## Searching crystals of three elements for a target density

The target is a density of 3.199 g/cm³, with a tolerance of 0.100 g/cm³, among 13 crystals of three elements. Each candidate is calculated in turn with PBEsol+D3 in SIESTA. Below, each candidate is shown with its mean atomic mass, which is available in advance.

```
candidate  structure  mean atomic mass (u)
In2BiSb          R3m                 140.1
ZnSiN2        Pna2_1                  30.4
Ga5Sb4P         Imm2                  86.7
Na2CO3      P6_3/mmc                  17.7
GaAlP2          P3m1                  39.7
AlAgO2      P6_3/mmc                  41.7
SrMgO4          I422                  29.3
LiAsBr4         C2/m                  66.9
Zn5Te4Se         I-4                  91.6
Al3AsP2         Imm2                  36.3
Rb2ClF        P4/mmm                  56.3
GaIn2P3        I-4m2                  65.4
LaAlSe3         R-3c                  80.6
```

Earlier results for crystals of three elements show that those with a higher mean atomic mass mostly have a higher density. This guides the choice of candidates. A first calculation for Na2CO3 yields a density of 2.457 g/cm³. That is too low, so a crystal with a higher mean atomic mass comes next: Al3AsP2, with 36.3 u. It gives 2.841 g/cm³. The last two results, joined by a straight line, point to a mean atomic mass near 53.6 u. Next is Rb2ClF, whose mean atomic mass of 56.3 u is the closest remaining. The result is 3.178 g/cm³. This is the crystal that was looked for, so the search ends here.